# Locating the share of Na replaced by Li at which Na (bcc) reaches the wanted lattice parameter a

This search fixes the share of Na replaced by Li for which Na (bcc) reaches a lattice parameter a of 3.48 Å, give or take 0.04 Å. Calculations: HSE06, VASP. We can run the calculations only at 0, 37.5, 87.5 and 100 %.

Starting point 0 %. Result: 4.22 Å. The value from the first run, at an end of the range, is too high. The search therefore continues on the remaining side with 37.5 %, and the result is 3.97 Å. We continue in the same direction, to 100 %, since the last step falls short. Result: 3.46 Å. The result falls within the tolerance, and the search ends. An interpolation between the runs puts an exact 3.48 Å near 97.5 %.